The aim was to find the thickness of a film with (11-20) faces at which the mean nearest-neighbour distance of Mg3TeSeS (P3m1) came to 2.4711 Å, within 0.0020 Å. The runs used PBEsol in VASP 6.6.1. Only a fixed set of settings was available for the simulations: 4.2, 6.4, 8.5 and 10.6 Å.

Starting at 6.4 Å, the calculation returned 2.4956 Å. The value was above the target, but one run gave no direction, so the next was made at 8.5 Å, giving 2.4990 Å. The change was in the wrong direction, so 4.2 Å was tried next and gave 2.4715 Å. This settled it: 4.2 Å gave 2.4715 Å, meeting the target of 2.4711 Å after three runs.

For reference, the runs appear below in the sequence in which they were performed.

```
thickness (Å)	mean nearest-neighbour distance (Å)
6.4	2.4956
8.5	2.4990
4.2	2.4715
```